To find the biaxial strain in the (0001) plane at which Hg2Sb2Te5 (P-3m1) has a density of 7.98 g/cm³ within 0.01 g/cm³, runs at several settings are calculated with PBE+D3(BJ) in VASP. Calculations are available only at -2, -1, 0, +1 and +2 %.

A first run at 0 % yields 8.00 g/cm³. The value found up to this point is too high. Stretching a crystal usually lowers its density, so the search moves to +1 %, where the result is 7.95 g/cm³. Neither 0 % nor +1 % gives a result within the tolerance, even though they are neighbours and the target of 7.98 g/cm³ lies between their results. The closer one is 0 %, at 8.00 g/cm³. A straight-line estimate puts the target at about +0.4 %.